For MgO (rock salt), I look for the thickness of a film with (110) faces that brings the minimum direct gap to 1.307 eV, with a tolerance of 0.040 eV. Each run is a PBEsol calculation in FLEUR. I can only run the calculation at the following settings: 4.5, 7.4, 10.4 and 13.4 Å.

I start with a run at 10.4 Å and obtain 2.123 eV. That is too high, and a single run does not tell me which way to go, so I make a second run at 7.4 Å. It gives 1.953 eV. Going in the same direction, I try 4.5 Å next, since the last step did not go far enough. It gives 1.327 eV. This is within the tolerance, so the search ends here.

I collect every run described above in the following table, in the order in which they were made.

```
thickness (Å)  minimum direct gap (eV)
10.4                             2.123
7.4                              1.953
4.5                              1.327
```